### The strain along [0001] under uniaxial stress required for a chosen uniaxial stress in YSc2N3 (P-3m1)

The uniaxial stress of YSc2N3 (P-3m1) depends on the strain along [0001] under uniaxial stress. We seek the setting that gives -3.8 GPa, within 0.7 GPa, using calculations with PBEsol in the unnamed code. The admissible settings for a run are -2, -1, +1 and +2 %. No other values can be treated.

The first run, at +1 %, gives 3.7 GPa.

We know from physics that more stretching needs more tensile stress. With the present value too high, the appropriate next setting is -1 %, and the calculation there gives -3.6 GPa. This value is close enough to -3.8 GPa, and the search is complete after two runs.